## Mean nearest-neighbour distance of Ge2Sn3C (I-4m2) as a function of biaxial strain in the (001) plane

For Ge2Sn3C (I-4m2), the biaxial strain in the (001) plane is adjusted until the calculated mean nearest-neighbour distance lies within 0.001 Å of 2.520 Å. All runs use PBE in SIESTA. Only the settings 0, +0.75, +1.5 and +2.25 % can be computed.

At +1.5 % the calculation yields 2.528 Å. Present result: too high. Relevant relation: stretching a crystal usually moves its atoms apart. Next setting: 0 %. Result at 0 %: 2.512 Å. A straight line through the last two runs reaches the target at about +0.75 %. The nearest available setting is +0.75 %, which gives 2.520 Å. The tolerance is met, and no further runs are needed. The search took three runs.

A complete record of the runs, in the order carried out, is given below.

| strain (%) | mean nearest-neighbour distance (Å) |
|---|---|
| 1.5 | 2.528 |
| 0 | 2.512 |
| 0.75 | 2.520 |